**Among crystals of space group R3m: finding a crystal with a given density**

Among 14 crystals of space group R3m, we looked for one with a density of 3.680 g/cm³, within 0.200 g/cm³. The density was calculated with PET-OMat-S in UPET 0.3.1, candidate by candidate.

The mean atomic mass was already known for every candidate. It is listed below.

| candidate | mean atomic mass (u) |
|---|---|
| AlBN2 | 16.5 |
| ZrHf2TiO8 | 52.0 |
| AlAuTe2 | 119.8 |
| ZnSiAs2 | 60.8 |
| Si2Ge3C3 | 38.8 |
| MgHg4SeS4 | 103.4 |
| Mg3ScGaO6 | 25.8 |
| Li2Cd2PN | 47.3 |
| K4CdAsP | 53.5 |
| AlIn6As2P5 | 72.9 |
| Al5As3P2 | 42.2 |
| Ga2In2AsP3 | 67.1 |
| TaVWC2 | 88.0 |
| GaInAsP | 72.6 |

We relied on a trend seen in crystals of space group R3m. Where the mean atomic mass was higher, the density was mostly higher too. The next candidate was picked on that basis.

First came AlBN2. Its density was 3.277 g/cm³. The value fell short, so we moved to a higher mean atomic mass. Mg3ScGaO6, at 25.8 u, gave 3.606 g/cm³. With 3.606 g/cm³, Mg3ScGaO6 was close enough to 3.680 g/cm³. The search used two runs.